## Selection by minimum direct gap among crystals that contain germanium

Among 10 crystals that contain germanium, one with a minimum direct gap of 0.676 eV, within 0.100 eV, is sought. Candidates are calculated one at a time with G0W0@PBE in VASP. The structures used here are those relaxed with PBEsol.

The table gives the mean atomic mass, already known, for every candidate.

```
candidate,structure,mean atomic mass (u)
ZnGeN2,R-3m,42
Mg2Ge,antifluorite,40
OsGe,P2_13,131
Si3Ge,P-6m2,39
SrSiGePbO6,Pmmm,49
GeO2,P3_221,35
Ti2SiGeN4O2,P1,28
CsGeBr3,cubic perovskite,89
Si3Ge,Pm,39
HfPdGe,half-Heusler,119
```

Among crystals that contain germanium, those with a higher mean atomic mass have mostly had a smaller minimum direct gap in earlier results, and the choice of candidates follows this.

The search starts with GeO2, whose minimum direct gap comes out as 6.025 eV. To bring the value down, OsGe with a higher mean atomic mass (131 u) is calculated next: 0.699 eV. With the result inside the tolerance of the target, this crystal is the one sought. The search took two runs.